We have 10 elemental crystals and want one with an elastic constant C11 of 174 GPa, give or take 20 GPa. The elastic constant C11 is obtained from r2SCAN+rVV10 calculations in the unnamed plane-wave code, for one candidate after another. The volume per atom of each candidate is known from earlier calculations and is listed below.

| candidate | structure | volume per atom (Å³) |
|---|---|---|
| Fe | bcc | 11.59 |
| Ti | bcc | 17.72 |
| Mo | bcc | 15.53 |
| Si | I4/mmm | 21.17 |
| W | bcc | 15.79 |
| Co | fcc | 10.71 |
| Ag | fcc | 16.91 |
| Au | fcc | 17.22 |
| Pd | fcc | 14.72 |
| Ir | fcc | 14.09 |

The choice is guided by what earlier results show for elemental crystals, namely that a larger volume per atom mostly comes with a lower elastic constant C11.

The search begins with Fe, which gives 230 GPa. That is too high, so next we take a crystal with a larger volume per atom: Ir, whose volume per atom is 14.09 Å³. It gives 657 GPa. This is a step in the wrong direction: Ir departs from the target despite the rule of thumb. So the volume per atom does not decide everything, and we carry on. To bring the value down, we pick Si, whose volume per atom of 21.17 Å³ is larger. This yields 152 GPa. The value is below the target, so we turn to a crystal with a smaller volume per atom. For Ti, at 17.72 Å³, the result is 140 GPa. Contrary to the rule of thumb, Ti takes us further from the target. The volume per atom is clearly not the only factor, and the search goes on. To bring the value up, we pick Au, whose volume per atom of 17.22 Å³ is smaller. This yields 185 GPa. Since the result lies within the tolerance, this is the crystal sought and no further candidates need checking.